## Identification of a crystal with a specified refractive index among crystals that contain oxygen

A crystal with a refractive index of 2.315, within a tolerance of 0.020, is sought among 9 crystals that contain oxygen. Calculations are performed one crystal at a time, with r2SCAN+D3(BJ)-ATM in the unnamed code.

Earlier calculations provide the band gap for every candidate, as shown below.

```
candidate  structure  band gap (eV)
KClO3            R3m           5.47
SrCaTi2O6      I-42m           2.61
Zr2N2O        I4/mmm           2.05
Zr3TiN4O2       Amm2           1.58
Mg4SiSnO8      F-43m           4.01
SrO        rock salt           3.80
ThO2        fluorite           4.92
CuScO2      P6_3/mmc           2.57
Ba3Nb2O8        R-3m           5.29
```

Earlier results for crystals that contain oxygen show that those with a larger band gap mostly have a lower refractive index. This is used to guide the choice of candidates.

1. SrO was calculated first and yielded 1.876.
2. To bring the value up, the next pick had a smaller band gap. It was Zr3TiN4O2, whose band gap was 1.58 eV, and the result was 2.413.
3. A linear estimate from the last two points places the target near a band gap of 1.99 eV. The closest remaining candidate is Zr2N2O, at 2.05 eV, which yielded 2.301.

With this result inside the tolerance, the search among the crystals was concluded after three runs.